Using GPAW 26.7.0 with HSE06@PBE, runs at several settings were made to find the biaxial strain in the (100) plane at which the band gap of SnS (Pnma) is 1.56 eV, within 0.02 eV. Before these calculations, the structures of the crystals had been relaxed with a different method, rVV10. Only the settings -2.4, -1.2, 0, +1.2 and +2.4 % were available for the runs.

A first run was made at 0 % and gave 1.43 eV. This value is lower than the target, and to find out which way to go a second run was made at -1.2 %, which gives 1.16 eV.

The previous step went the wrong way, and so the next run at +1.2 %, on the other side, gives 1.57 eV. As this falls within the allowed deviation from 1.56 eV, the search stopped here, having taken three runs in total.